Which of 9 crystals of space group P3m1 that contain selenium has a degree of spin polarisation near the Fermi level of 37 %, within 2 %? The degree of spin polarisation near the Fermi level is calculated for one candidate at a time with PBE+D3(BJ) in GPAW. Before the search starts, the mean nearest-neighbour distance of the candidates is already available from earlier calculations. The values are collected here.

| candidate | mean nearest-neighbour distance (Å) |
|---|---|
| ZrVSe2S2 | 2.50 |
| Zr2VTe3Se3 | 2.68 |
| VWTe2Se2 | 2.57 |
| VReSe2S2 | 2.42 |
| VSnSe4 | 2.61 |
| ReMoSe3S | 2.48 |
| Ti2VTe3Se3 | 2.59 |
| Hf2VTe3Se3 | 2.68 |
| PtReSeS3 | 2.43 |

A guide for the search comes from earlier results for crystals of space group P3m1 that contain selenium. Within this group, a larger mean nearest-neighbour distance mostly goes with a higher degree of spin polarisation near the Fermi level.

PtReSeS3 is calculated first, and its degree of spin polarisation near the Fermi level is 4 %. The value is too low, so the search turns to a larger mean nearest-neighbour distance: VWTe2Se2, at 2.57 Å, gives 36 %. The deviation is within the tolerance. The crystal sought has therefore been found after two runs.